We search 8 films that contain aluminium for one with an electron affinity of 3.392 eV, within 0.070 eV, and calculate each candidate in turn with HSE06 in the unnamed code.

We start from the band gap of each candidate, which earlier calculations provide. These values appear in the table below.

```
candidate          crystal structure    film  band gap (eV)
AlAgHg2S4(100)                 I-42m  14.4 Å            2.0
SrAlGaSe4(100)                P4/nbm   3.8 Å            3.4
GaAlSb2(110)                   I-42d  13.0 Å            1.2
AlSiP3(001)                     Pnma   9.1 Å            0.8
Sr3Al2O6(101)                 I4/mmm  11.0 Å            3.7
Al2Ga3SbP4(11-20)                R3m   5.9 Å            0.7
AlAgO2(10-10)               P6_3/mmc  12.5 Å            2.5
ZnAl4As4Se(11-20)                R3m   8.0 Å            2.0
```

Among films that contain aluminium, a larger band gap mostly goes with a smaller electron affinity, according to earlier results. This guides which candidate we try.

We start with Al2Ga3SbP4(11-20), which gives 4.767 eV.

We need a lower result, so we take AlAgHg2S4(100), with a larger band gap of 2.0 eV. The calculation gives 4.970 eV.

The result for AlAgHg2S4(100) runs against the rule of thumb, so other factors besides the band gap play a part. Since the value is too high, we try Sr3Al2O6(101), which has a larger band gap (3.7 eV). It gives 1.686 eV.

From the last two points, a straight line gave about 2.8 eV for the band gap at the target. AlAgO2(10-10), with 2.5 eV, was nearest among those left and gave 3.388 eV.

The search therefore ends with this crystal as the one we are looking for.